Finding the pressure that gives Si (diamond) a desired volume per atom

The question addressed here is at which pressure the volume per atom of Si (diamond) reaches 20.49 Å³, within 0.09 Å³, and it is answered by PBE calculations in SIESTA 5.4.2. Calculations are available only at 0, 2, 4, 6 and 8 GPa, so the answer can be given only in terms of these settings.

Starting at 0 GPa, the first run returns 20.69 Å³. The value obtained so far is too high, and since pressure lowers the volume per atom, the next run was placed at 4 GPa, which gave 19.84 Å³. Since the target falls between the results at 0 GPa and 4 GPa, a setting between them, 2 GPa, is tried next, giving 20.23 Å³. The search ends without a setting that meets the tolerance. The target of 20.49 Å³ lies between the results at the neighbouring settings 0 GPa and 2 GPa, yet neither comes close enough, the nearer being 0 GPa with 20.69 Å³. A straight line between the two results would reach the target at about 0.9 GPa.